We determine the strain along [110] under uniaxial stress at which the density of SnC (zinc blende) reaches 6.84 g/cm³ within 0.01 g/cm³, using PBEsol calculations in Quantum ESPRESSO. Within this study, simulations are restricted to -1.6, -0.8, 0, +0.8 and +1.6 %.

The first run, at 0 %, gives 6.81 g/cm³. The value so far is too low. Since stretching a crystal usually lowers its density, the next run uses -1.6 % and gives 6.87 g/cm³. The linear estimate from the last two runs is about -0.80 %. At -0.8 %, nearest to it, the result is 6.84 g/cm³. The result agrees with the target of 6.84 g/cm³ within the tolerance, and the search is complete.